Our aim was to identify, among 10 crystals that contain oxygen, a crystal with a minimum direct gap of 3.91 eV to within 0.10 eV. Each candidate's minimum direct gap was calculated in turn with HSE06 in VASP. Structural relaxation had already been carried out with r2SCAN before these values were calculated.

Below, each candidate appears with its mean atomic mass, which was available from the outset.

```
candidate	mean atomic mass (u)
ScAl2GaO6 (R3)	26.5
Sc3GaO6 (R3)	30.1
Y3ScO6 (P3m1)	40.8
CsAlC2O6 (R-3)	28.0
ZrTi2GeO8 (Cm)	32.3
SrO2 (I4/mmm)	39.9
HfSi2SnO8 (Cmmm)	40.1
LaY2AlO6 (Pmn2_1)	44.0
Ta2PdO6 (P-42_1m)	62.7
GaCuO2 (R-3m)	41.3
```

For crystals that contain oxygen, previous results indicate that the minimum direct gap tends to be smaller where the mean atomic mass is higher, and the choice of the next candidate followed this trend. The first candidate was Sc3GaO6, whose minimum direct gap came out as 6.28 eV. Since the value lay above the target, the next candidate was GaCuO2, which has a higher mean atomic mass of 41.3 u, and its calculation returned 3.86 eV. With this result the sought crystal had been found, and no further candidates were examined.